To find the crystal among 12 crystals of space group I4mm whose volume per atom is 15.5 Å³, within 0.6 Å³, the candidates were calculated one by one with VASP at the PBEsol level.

For each candidate, the mean atomic mass is already known, as shown in the table below.

| candidate | mean atomic mass (u) |
|---|---|
| HfTiNbN3 | 60.2 |
| Al3NiCu | 40.6 |
| BaCa3Sb2O | 73.9 |
| Cs2InAgClF5 | 61.9 |
| GdAl3Ni | 59.4 |
| Ti2SnPbO6 | 51.8 |
| NdBC | 55.7 |
| MgSnPb3S5 | 92.5 |
| HfTiN2O | 54.1 |
| ZrTiAl6 | 37.6 |
| TaNb3Zn2Ge4Sb2 | 93.7 |
| CaLa3In4 | 114.5 |

For crystals of space group I4mm, earlier results indicate that a higher mean atomic mass usually goes together with a larger volume per atom. This helped in deciding which candidate to try.

The first calculation was done for Al3NiCu, and the result is 13.2 Å³. Since the result is too low, I chose a crystal with a higher mean atomic mass next, namely Ti2SnPbO6 (51.8 u), and it gives 12.9 Å³. Contrary to the rule of thumb, the result for Ti2SnPbO6 went away from the target, showing that the mean atomic mass is not all that counts, and so the search carries on. Because the last result is too low, Cs2InAgClF5 was taken next, as its mean atomic mass of 61.9 u is higher, and the calculation gives 20.3 Å³. From a linear estimate based on the last two results, the target lies at a mean atomic mass of about 55.3 u. I therefore chose NdBC, the nearest remaining candidate with 55.7 u, which gives 15.4 Å³. Since this result lies within the tolerance, this crystal is the one being looked for, and the search was complete after four runs.